## Screening crystals of space group I-4 by elastic constant C44

Target: an elastic constant C44 of 18.70 GPa, within 1.00 GPa. Candidates: 10 crystals of space group I-4. Each is calculated with PET-MAD-S 1.6+D3(BJ) in UPET 0.3.1, one at a time. For each candidate, the mean nearest-neighbour distance from earlier calculations is shown in the table.

```
candidate,mean nearest-neighbour distance (Å)
InAsS4,2.2247
ZnAlBS4,2.0337
Ga4SbAsP2,2.4030
TiSnS4,2.2932
AlGa4Sb5,2.6455
Mg2SiSnN4,1.8783
Ga4InAs5,2.4613
Al5Sb4As,2.5671
GaInAg2Te4,2.6892
GaCu2BSe4,2.2009
```

Earlier results for crystals of space group I-4 show that those with a larger mean nearest-neighbour distance mostly have a lower elastic constant C44. This guides the choice.

The first candidate is AlGa4Sb5. Its elastic constant C44 comes out at 37.10 GPa. To bring the value down, a crystal with a larger mean nearest-neighbour distance is chosen. This is GaInAg2Te4 (2.6892 Å), which gives 18.86 GPa. That is within the tolerance, so this crystal is the one sought. The search took two runs.